### Finding the right pressure for a chosen density of states at the Fermi level in V3Ga (Pm-3n)

We want the pressure at which V3Ga (Pm-3n) has a density of states at the Fermi level of 2.10 states/eV per atom, to within 0.01 states/eV per atom, and we find it with PBEsol calculations in Elk 10.4.9. The possible settings are 0, 4, 8 and 16 GPa. Runs at other values are not an option.

At 4 GPa, the first calculation comes out at 2.06 states/eV per atom. Since the result falls short and one run says nothing about the direction, we try 16 GPa, which gives 1.96 states/eV per atom.

A linear estimate from the last two runs points to about -0.8 GPa. The nearest setting we can use is 0 GPa, and it gives 2.09 states/eV per atom. That is within the tolerance, so the search ends here after three runs.